Selecting among crystals with the cubic perovskite structure by lattice parameter a

We seek, among 9 crystals with the cubic perovskite structure, a crystal whose lattice parameter a equals 4.19 Å to within 0.04 Å, calculating the lattice parameter a of each candidate in turn with VASP using LAK. The mean atomic mass of every candidate is already known and is listed in the following table.

| candidate | mean atomic mass (u) |
|---|---|
| PbZrO3 | 69.3 |
| AlGaO3 | 28.9 |
| KTaS3 | 63.2 |
| CaTiO3 | 27.2 |
| TiClF3 | 28.1 |
| VClF3 | 28.7 |
| BaRuO3 | 57.3 |
| CsPbF3 | 79.4 |
| CsZnH3 | 40.3 |

Earlier results for crystals with the cubic perovskite structure point to a common trend: where the mean atomic mass is higher, the lattice parameter a is mostly larger as well. This relation guided the choice of candidates.

Calculated first, CaTiO3 has a lattice parameter a of 3.88 Å.

The value lies below the target, which points to a candidate whose mean atomic mass is higher. For CsZnH3, with 40.3 u, the result is 4.17 Å.

The crystal thus satisfies the requirement, and the search concluded after two runs.